In this exercise, we search 10 crystals that contain copper for one with a maximum zone-centre phonon frequency without LO shift of 346.32 cm⁻¹, to within 8.00 cm⁻¹. Each candidate is calculated separately with PET-OMat-S in UPET 0.3.1.

The table below lists the mean nearest-neighbour distance for each candidate, taken from earlier calculations.

| candidate | structure | mean nearest-neighbour distance (Å) |
|---|---|---|
| CuAgIr | P3m1 | 2.6660 |
| InCu2Sb | P-6m2 | 2.6136 |
| NiCu2Ru | P4/mmm | 2.5437 |
| Al2CuIr | P4mm | 2.5438 |
| In3CuSn | Cm | 3.0050 |
| GaCuO2 | Pna2_1 | 1.8967 |
| Cu2SbBr | R-3m | 2.7051 |
| AlCuPd2 | I4/mmm | 2.6438 |
| Cu5PdSn2 | Pmm2 | 2.6603 |
| Sr2CuS3 | P-6 | 2.4420 |

Earlier results for crystals that contain copper show that those with a larger mean nearest-neighbour distance mostly have a lower maximum zone-centre phonon frequency without LO shift. We use this to guide the choice. First we calculate Cu2SbBr and obtain 165.18 cm⁻¹. Since we are below the target, we move to a smaller mean nearest-neighbour distance and try NiCu2Ru, with a mean nearest-neighbour distance of 2.5437 Å. This gives 248.59 cm⁻¹. A straight line through the last two results puts the target at a mean nearest-neighbour distance of about 2.3546 Å. Of the remaining candidates, Sr2CuS3 (2.4420 Å) comes nearest, and it gives 326.35 cm⁻¹. The value is too low, so we choose GaCuO2, which has a smaller mean nearest-neighbour distance of 1.8967 Å. The calculation gives 654.36 cm⁻¹. The search ends here without a hit. The rule that guided it, combined with what we computed, points to a mean nearest-neighbour distance somewhere from 1.8967 Å to 2.4420 Å. There is no untried candidate in that interval, so we stop. For the record, the closest result was the one for Sr2CuS3, at 326.35 cm⁻¹.